### Matching a wanted transverse strain in Lu2Si2O7 (C2/m) by changing the strain along [100] under uniaxial stress

At what strain along [100] under uniaxial stress does Lu2Si2O7 (C2/m) reach a transverse strain of 0.704 %, to within 0.090 %? I run PBEsol calculations in VASP to answer that. The available runs cover -2.4, -1.2, +1.2 and +2.4 %, with nothing in between.

I start at −2.4 % and get 0.872 %. At this point the result is too high, and a crystal that is stretched in one direction usually shrinks across it. That points to +1.2 %, and the run there gives −0.408 %. The target sits between what −2.4 % and +1.2 % give. I run −1.2 %, between them, which gives 0.431 %. Although 0.704 % falls between the results for the neighbouring settings −2.4 % and −1.2 %, neither of them comes within the tolerance, so the search ends without a match. Of the two, −2.4 % comes closest with 0.872 %, and interpolating linearly between them puts the target near −1.9 %.